**Search of films with (001) faces that contain oxygen for a specified value of electron affinity**

From a set of 9 films with (001) faces that contain oxygen, a crystal with an electron affinity of 3.72 eV is sought, with a tolerance of 0.20 eV. The electron affinity is computed for one candidate at a time using PBE in SIESTA. The atomic positions and cell parameters were fixed at the result of a preceding relaxation with PBEsol. Values of the band gap from earlier calculations are available for each candidate and are shown in the table below.

| candidate | crystal structure | film | band gap (eV) |
|---|---|---|---|
| Ti3O5(001) | Cmcm | 5.0 Å | 0.827 |
| ZrO2(001) | P4_2/mnm | 8.1 Å | 2.968 |
| AgO(001) | I4_1/a | 11.5 Å | 0.252 |
| LaScO3(001) | Pnma | 8.5 Å | 3.551 |
| KAgSiO3(001) | C2/c | 10.0 Å | 2.232 |
| BaLa2ZrO6(001) | P2_1/c | 6.0 Å | 3.015 |
| Zn3W3Se4O8(001) | – | 7 Å, Se at the surface | 0.322 |
| SnSO(001) | P2_13 | 8.6 Å | 0.710 |
| ZnSnO3(001) | C2/m | 7.5 Å | 1.835 |

Earlier results for films with (001) faces that contain oxygen show that those with a larger band gap mostly have a smaller electron affinity. This relation is used to guide the choice of candidates. Starting with Zn3W3Se4O8(001), the result obtained is 4.52 eV. Being above the target, this result points to a crystal with a larger band gap. Ti3O5(001), whose band gap is 0.827 eV, gives 3.76 eV. This crystal meets the criterion, and no further candidates need to be examined.